### Finding the share of In replaced by Na that gives GaInO2 (single layer) a target mean nearest-neighbour distance

Using PET-OMat-S in UPET, the share of In replaced by Na was adjusted from run to run to bring the mean nearest-neighbour distance of GaInO2 (single layer) to 1.9227 Å, within 0.0040 Å. The available settings are limited to 0, 33.3, 66.7 and 100 %.

The search begins at 33.3 %, which yields 1.9682 Å. Being too high, the first result leaves the direction open. A second run at 0 % returns 1.9908 Å. That moved away from the target. Going the other way, to 66.7 %, yields 1.9408 Å. From a linear estimate the target should lie at roughly 91 %. The run is made at 100 %, the closest available setting, and returns 1.9201 Å. The value is accepted, being within the tolerance, and the search ends.